We look for the biaxial strain in the (0001) plane that brings the density of Ba2LaTaO6 (R-3) to 6.676 g/cm³, within 0.010 g/cm³, using PBE calculations in VASP 6.6.1. The accessible settings are limited to 0, +1, +2 and +3 %.

The first run, at 0 %, gives 6.917 g/cm³. +1 % is chosen next, because the value is too high and stretching a crystal usually lowers its density. It gives 6.844 g/cm³. Drawing a straight line through the last two results puts the target near +3.3 %. The run at +3 %, the nearest setting, gives 6.681 g/cm³. This lies within the tolerance of the target, so no further run is needed. Total: three runs.